This part of the report searches 12 copper vacancies for one with a defect formation energy of −1.1 eV, within 0.1 eV, and the defect formation energy of each candidate is calculated in turn with PBEsol in VASP 6.6.1. From earlier calculations, the outward shift of the neighbours is available for every candidate, as shown in the following table.

```
candidate   crystal structure                                                                  defect  mean outward shift of neighbours (Å)
Ga2CuAgSe4                I-4                                            Cu vacancy, cell of 31 atoms                                 −0.12
AlCuPt2                P4/mmm                                            Cu vacancy, cell of 31 atoms                                 −0.03
AlGaCu2O4               P-3m1  Cu vacancy, −1.2% biaxial strain in the (0001) plane, cell of 31 atoms                                  0.04
InCuO2               P6_3/mmc                                            Cu vacancy, cell of 31 atoms                                  0.08
LaCuO2                   R-3m                                            Cu vacancy, cell of 31 atoms                                  0.19
BaGaCuP2                I-4m2                                            Cu vacancy, cell of 24 atoms                                  0.04
LaCu2                  P6/mmm                                            Cu vacancy, cell of 35 atoms                                  0.01
Eu2CuAgP2               P-6m2                                            Cu vacancy, cell of 23 atoms                                  0.07
NiCuPt           half-Heusler                                            Cu vacancy, cell of 23 atoms                                 −0.24
ZnCu6Ge                 P-6m2                              Cu vacancy (site 2 of 2), cell of 23 atoms                                 −0.03
Cu2O                 P4_2/nnm   Cu vacancy, +0.8% biaxial strain in the (001) plane, cell of 23 atoms                                 −0.15
Al4NiCu3                 Pmmm                             Cu vacancy (14-fold site), cell of 31 atoms                                 −0.04
```

Among copper vacancies, previous results suggest that when the outward shift of the neighbours is larger, the defect formation energy is mostly higher too, so this relation was used to select candidates. I started with the Cu vacancy in AlGaCu2O4, and its defect formation energy comes out as 1.2 eV. Because the last result is too high, the Cu vacancy in NiCuPt was taken next, as its outward shift of the neighbours of −0.24 Å is smaller, and the calculation gives −1.1 eV. This value is sufficiently close to the target, so this crystal is the one the search was aiming for.